The candidates are 13 crystals with the Heusler structure. The goal is a mean nearest-neighbour distance of 2.64 Å, within 0.01 Å. Each candidate is calculated separately with vdW-DF-C09 in SIESTA.

For all candidates, the mean atomic mass is known in advance. It is listed in the following table.

| candidate | mean atomic mass (u) |
|---|---|
| TaCo2Sn | 104.38 |
| TiGaNi2 | 58.74 |
| LiMg2Ga | 31.32 |
| TiCo2Sn | 71.11 |
| MgZnAg2 | 76.36 |
| TiMnRh2 | 77.16 |
| TiNi2Sn | 70.99 |
| TiInNi2 | 70.02 |
| MgCdAg2 | 88.11 |
| LaMgAg2 | 94.74 |
| LuInAu2 | 170.93 |
| InNi2Sn | 87.73 |
| MgScAg2 | 71.25 |

Earlier results for crystals with the Heusler structure show that those with a higher mean atomic mass mostly have a larger mean nearest-neighbour distance. This guides the choice of candidates.

1. The first candidate is TiGaNi2. Its mean nearest-neighbour distance comes out as 2.53 Å.
2. This result is too low. The next candidate therefore has a higher mean atomic mass. It is TiMnRh2, with a mean atomic mass of 77.16 u. Its result is 2.63 Å.

This crystal meets the tolerance. The search among candidates is complete.